### Search over biaxial strain in the (0001) plane for a target volume per atom in TiTe2 (CdI2 type)

At which biaxial strain in the (0001) plane does the volume per atom of TiTe2 (CdI2 type) come to 25.46 Å³, within 0.05 Å³? Calculations with PBE+D3(BJ) in VASP are used to answer this. Only the settings 0, +1, +2 and +3 % were available for the runs.

The search begins at +2 %, with a result of 25.81 Å³. So far the result is too high, and because stretching a crystal usually gives it more volume, the search moves to 0 %. There the calculation gives 25.13 Å³. According to a straight line through the two latest runs, the target should be met near +1.0 %. The nearest setting, +1 %, gives 25.47 Å³. Here the target of 25.46 Å³ is met within the tolerance, after three runs in total.